Finding the pressure that gave Al6Sb2P3N (P3m1) a set mean nearest-neighbour distance

Aim of this series: the pressure giving Al6Sb2P3N (P3m1) a mean nearest-neighbour distance of 2.296 Å within 0.002 Å, found from runs with PBE in VASP. Only the settings 0, 1.5, 3, 4.5 and 6 GPa were available for runs.

The first run, at 0 GPa, gave 2.335 Å. So far the result was too high. It is known that pressure usually brings the atoms closer together. On that basis 3 GPa was chosen next. It gave 2.309 Å. The last two results, joined by a straight line, put the target near 4.5 GPa. The next run was at 4.5 GPa, the closest available, and gave 2.297 Å. The search ended here, since the result was inside the tolerance. Total: three runs.